The search determines the biaxial strain in the (110) plane at which the density of ZrWTe8 (P422) reaches 7.33 g/cm³ to within 0.02 g/cm³, using PBEsol calculations in VASP 6.6.1. Values exist only at -2, -1, 0, +1 and +2 %, with no intermediate settings.

Initially, at +2 %, the value is 7.22 g/cm³.

The result is too low, and because stretching a crystal usually lowers its density, the correction points toward +1 %. The run there gives 7.34 g/cm³. This meets the target within the tolerance and concludes the search.